# Finding the pressure that gives LaVO4 (I4_1/amd) a set lattice parameter c

We want the pressure at which the lattice parameter c of LaVO4 (I4_1/amd) reaches 6.504 Å, within 0.002 Å. HSE06 calculations in VASP 6.6.1 answer this. Our data set gives results at 0, 1.5, 3 and 4.5 GPa only.

We begin with 0 GPa. This gives 6.517 Å. Our current result is too high. Because pressure usually shortens the lattice parameters, we choose 3 GPa next. That run gives 6.492 Å. Fit a straight line to the last two points. It predicts the target at about 1.6 GPa. At 1.5 GPa, the nearest setting, we obtain 6.505 Å. The result is within the tolerance, so no further run is needed.

Read the table from top to bottom to follow the runs as they happened.

```
pressure (GPa)  c (Å)
0               6.517
3               6.492
1.5             6.505
```